Which of the point defects in crystals that contain silicon has the maximum gap near the Fermi level we want?

Which of 10 point defects in crystals that contain silicon has a maximum gap near the Fermi level of 1.637 eV, within 0.200 eV? Calculations with LDA in Quantum ESPRESSO, one candidate at a time, can find out.

The table below lists the distance to the site's neighbours of each candidate, taken from earlier calculations.

```json
[
  {"candidate": "Zr2SiGeO8", "crystal structure": "I-4", "defect": "V-doped, cell of 24 atoms", "mean distance to neighbours (Å)": 2.089},
  {"candidate": "Si3N4", "crystal structure": "P31c", "defect": "O-doped, cell of 28 atoms", "mean distance to neighbours (Å)": 1.804},
  {"candidate": "Si3Ge", "crystal structure": "C2/m", "defect": "25% P", "mean distance to neighbours (Å)": 2.345},
  {"candidate": "Y2Si2O7", "crystal structure": "C2/m", "defect": "25% Sc", "mean distance to neighbours (Å)": 2.110},
  {"candidate": "SiGe", "crystal structure": "Pmm2", "defect": "Sb-doped, cell of 24 atoms", "mean distance to neighbours (Å)": 2.584},
  {"candidate": "TiSi2O6", "crystal structure": "C222", "defect": "16.7% F", "mean distance to neighbours (Å)": 1.743},
  {"candidate": "Si3SnO8", "crystal structure": "Cmmm", "defect": "Al-doped, cell of 24 atoms", "mean distance to neighbours (Å)": 1.888},
  {"candidate": "Si2CO6", "crystal structure": "C2", "defect": "B-doped, cell of 36 atoms", "mean distance to neighbours (Å)": 1.444},
  {"candidate": "Si3Ge3N8", "crystal structure": "Pm", "defect": "S-doped, cell of 28 atoms", "mean distance to neighbours (Å)": 2.322},
  {"candidate": "SiGeO4", "crystal structure": "Cmmm", "defect": "25% Ga, −2.25% biaxial strain in the (001) plane", "mean distance to neighbours (Å)": 1.902}
]
```

Among point defects in crystals that contain silicon, a larger distance to the site's neighbours has mostly gone together with a smaller maximum gap near the Fermi level in earlier results, and that pattern guides the search.

A calculation for Y2Si2O7 with 25% Sc opens the search and yields 4.847 eV. Since the value is above the target, Sb-doped SiGe follows, its distance to the site's neighbours of 2.584 Å being larger. It returns 0.330 eV. Joining the last two results with a straight line points to a distance to the site's neighbours of roughly 2.447 Å. That makes Si3Ge with 25% P, with 2.345 Å, the next choice. It returns 0.227 eV. The rule of thumb fails for Si3Ge with 25% P, whose result moves away from the target. Something besides distance to the site's neighbours matters, so more candidates follow. To bring the value up, a crystal with a smaller distance to the site's neighbours is chosen: S-doped Si3Ge3N8, at 2.322 Å. It gives 1.755 eV. That matches the target of 1.637 eV, so this crystal is the one sought.